# Finding the strain along [001] under uniaxial stress at which TiAl2 (Cmmm) has a desired volume per atom

The aim was to find the strain along [001] under uniaxial stress at which TiAl2 (Cmmm) attained a volume per atom of 15.96 Å³ within 0.01 Å³. Calculations were performed with PBE in the unnamed code. Only the settings 0, +0.75, +1.5 and +2.25 % were available for the calculations.

A first calculation was performed at +0.75 % and yielded 16.02 Å³. The next step followed from the fact that stretching a crystal usually gives it more volume. Given that the value so far was too high, 0 % was evaluated and produced 15.96 Å³. This value fell within the tolerance, so the search was concluded after two runs.